Share of Ga replaced by In needed for the target density of GaAlN2 (P3m1)

Using r2SCAN in VASP 6.6.1, we search for the share of Ga replaced by In at which the density of GaAlN2 (P3m1) equals 4.76 g/cm³ within 0.04 g/cm³. At present, runs can be done only at 0, 33.3, 66.7 and 100 %.

Starting at 100 % gives 5.45 g/cm³. Since the first run, at an extreme setting, came out too high, settings on only one side are left. Next: 66.7 %, giving 5.26 g/cm³. Still short of the target after a step in the right direction. The next run, at 33.3 %, gives 5.03 g/cm³. The change went the right way but not far enough. Moving on to 0 % gives 4.74 g/cm³. This meets the target: 0 %, with 4.74 g/cm³, after four runs.

Summary of all runs so far, in the order they were made:

| share replaced (%) | density (g/cm³) |
|---|---|
| 100 | 5.45 |
| 66.7 | 5.26 |
| 33.3 | 5.03 |
| 0 | 4.74 |